We search 10 crystals that contain gold for a Fermi velocity of 11.12 ×10⁵ m/s, within 0.30 ×10⁵ m/s. Candidates are calculated one by one with PBE+D3(BJ) in GPAW.

We already know the volumes per atom from earlier calculations. They are:

| candidate | structure | volume per atom (Å³) |
|---|---|---|
| GaAuSe2 | P3m1 | 23.207 |
| AlAuPI | R3m | 21.284 |
| Al2Au | antifluorite | 18.000 |
| LuAu | CsCl type | 21.286 |
| AlAuPBr | R3m | 20.123 |
| AuBSe2 | P3m1 | 19.052 |
| AuBiTe2 | P3m1 | 32.526 |
| Mg2AgAu | Heusler | 17.201 |
| AuSe | rock salt | 20.071 |
| AuBiSe2 | P3m1 | 28.775 |

Earlier results on crystals that contain gold show volume per atom and Fermi velocity moving in opposite directions in most cases. So a larger volume per atom points to a lower Fermi velocity.

1. We start with LuAu, which gives 7.26 ×10⁵ m/s.
2. The result falls short of the target, so a smaller volume per atom is needed. Mg2AgAu has 17.201 Å³ and gives 12.68 ×10⁵ m/s.
3. The last two results, joined by a straight line, point to a volume per atom of about 18.377 Å³. Nearest among the remaining crystals is Al2Au, with 18.000 Å³. Its result is 10.95 ×10⁵ m/s.

That matches the target of 11.12 ×10⁵ m/s. The search ends here.